Among 12 crystals that contain germanium, the task is to identify a crystal whose minimum direct gap equals 2.252 eV within 0.200 eV. Each candidate in turn is calculated with MS2 in VASP 6.6.1. Structural relaxation had been carried out with PBEsol before the properties were calculated. The following table gives the mean atomic mass of each candidate, which is known beforehand.

```
candidate  structure  mean atomic mass (u)
ZrGeO4          Cmmm                    38
Ge3N4          Fd-3m                    39
GeSnO4          Cmmm                    43
Si3GeC2           Cc                    30
Si3Ge4Sn        P3m1                    62
Ge2CO6            C2                    28
Cd2GeSnO6         R3                    51
Mg2TiGeO6         R3                    27
Si3Ge2          Imm2                    46
ZrGeO4        I4_1/a                    38
MgGeN2        Pna2_1                    31
Ge6Te5S           P1                    92
```

Earlier results suggest a useful rule for crystals that contain germanium: where the mean atomic mass is higher, the minimum direct gap is mostly smaller. The search followed this rule in choosing candidates.

1. The first candidate is MgGeN2, and its minimum direct gap comes out as 2.990 eV.
2. This is too high, so a crystal with a higher mean atomic mass is tried next: Ge3N4, whose mean atomic mass is 39 u. It gives 2.359 eV.

This value meets the target within the tolerance, so this crystal is the one being looked for.